Which of 9 crystals that contain magnesium has an effective hole mass of 0.36 mₑ, within 0.03 mₑ? We calculate the effective hole mass for one candidate at a time, with GLLB-SC in GPAW 26.7.0. We take the structures as relaxed with PBE. We already know the band gap of every candidate from earlier calculations. Here they are.

| candidate | structure | band gap (eV) |
|---|---|---|
| MgCd2TeSe2 | P3m1 | 1.6 |
| MgGeN2 | R-3m | 4.1 |
| MgZn2Hg3S6 | P3m1 | 1.2 |
| MgZn5O6 | P3m1 | 2.6 |
| Y4MgZnSe8 | F-43m | 1.8 |
| Ca2Mg4Bi3Sb | Cm | 1.7 |
| MgZnO2 | P-4m2 | 4.2 |
| Mg3Se2S | P3m1 | 5.0 |
| Mg2Cd2P2BrCl | C2 | 3.3 |

Earlier data on crystals that contain magnesium show a trend. Those with a larger band gap mostly also have a larger effective hole mass. We let this trend guide the search. Mg2Cd2P2BrCl goes first. It gives 1.20 mₑ. We need a lower value, so we move to a smaller band gap. MgZn2Hg3S6 has 1.2 eV and gives 0.37 mₑ. This crystal fits the target of 0.36 mₑ. We end the search here.